### A crystal with the wanted band gap among crystals of space group P3m1

Here is how I searched 8 crystals of space group P3m1 for a band gap of 1.376 eV, within 0.050 eV. The runs used revPBE+D3(BJ) in GPAW 26.7.0, one candidate at a time. Below is what earlier calculations give for the formation energy of each candidate.

| candidate | formation energy (eV/atom) |
|---|---|
| Al4SeS3 | −0.84 |
| Ga2PN | −0.16 |
| Ga2AsN | −0.04 |
| Ga4SeS3 | −0.70 |
| Ga2SbN | 0.20 |
| InB3N4 | −0.28 |
| In4SeS3 | −0.59 |
| Al3InN4 | −0.93 |

Earlier results for crystals of space group P3m1 show that those with a higher formation energy mostly have a smaller band gap. I used that to pick the next candidate.

I started with In4SeS3, which gave 0.752 eV.

Too low. Next was Al3InN4, with a lower formation energy of −0.93 eV/atom. The result was 1.392 eV.

This one fits, so I stopped here.